For SiP (single layer), the question is which share of P replaced by As gives a mean nearest-neighbour distance of 2.36 Å within 0.01 Å. Each run is a PET-OMAD-S calculation in UPET 0.3.1. The entries for this crystal cover 0, 33.3, 66.7, 83.3 and 100 % and no other settings.

First run: 0 %, giving 2.27 Å. Because the first run, at the end of the range, gave too low a value, all remaining candidates lie on one side. The next is 33.3 %, with a result of 2.29 Å. The last step went the right way but not far enough, so 83.3 % is next. It gives 2.34 Å. Continuing in the same direction, the run at 100 % gives 2.36 Å. The result lies within the tolerance, and the search stops here.

The table below gives every run in the order it was made.

| share replaced (%) | mean nearest-neighbour distance (Å) |
|---|---|
| 0 | 2.27 |
| 33.3 | 2.29 |
| 83.3 | 2.34 |
| 100 | 2.36 |